Question: which of 16 films that contain antimony reaches a surface energy of 0.556 J/m², within 0.020 J/m²? I compute candidates one by one using PBE in VASP 6.6.1. I start from the mean nearest-neighbour distances of the candidates, which earlier calculations provide:

| candidate | crystal structure | film | mean nearest-neighbour distance (Å) |
|---|---|---|---|
| NiSbS(001) | P2_13 | 11.9 Å | 2.3921 |
| Al2SbP(010) | Cm | 8.3 Å | 2.4374 |
| AlIn2SbP2(010) | Imm2 | 10.7 Å | 2.5473 |
| Ga3SbAsP(010) | Cm | 6.2 Å | 2.4466 |
| CaZn2Sb2(10-11) | P-3m1 | 6.9 Å | 2.7523 |
| Cr2SbAs(11-20) | P-6m2 | 7.6 Å | 2.5389 |
| AlNi2Sb(110) | Pmm2 | 4.8 Å | 2.4605 |
| Ga2SbP(11-20) | R3m | 6.2 Å | 2.4514 |
| ZnSb(100) | Pbca | 9.4 Å | 2.6509 |
| In2SbAs(11-20) | P3m1 | 4.5 Å | 2.6773 |
| InAu2SnSb2(11-20) | R3m | 4.8 Å | 2.7878 |
| CrSb2(101) | I4/mcm | 8.6 Å | 2.7525 |
| KSbO3(11-20) | R-3 | 8.2 Å | 2.1111 |
| InSb3Te4Se2(010) | Cm | 8.4 Å | 2.7236 |
| Ba2Sb(100) | I4/mmm | 5.3 Å | 3.4828 |
| Ge2BiSbTe5(010) | Cm | 12.3 Å | 2.8302 |

For films that contain antimony, earlier results show mean nearest-neighbour distance and surface energy mostly moving in opposite directions: a larger mean nearest-neighbour distance usually means a lower surface energy. I pick candidates accordingly. I start with Cr2SbAs(11-20), which gives 1.007 J/m². Above the target, so the next candidate should have a larger mean nearest-neighbour distance. Ge2BiSbTe5(010), at 2.8302 Å, gives 0.105 J/m². Fitting a straight line to the last two results gives a mean nearest-neighbour distance of about 2.6845 Å. The nearest candidate left is In2SbAs(11-20), at 2.6773 Å, which gives 0.274 J/m². Below the target, so the next candidate should have a smaller mean nearest-neighbour distance. AlIn2SbP2(010), at 2.5473 Å, gives 0.558 J/m². It matches the target of 0.556 J/m², and I stop after four runs.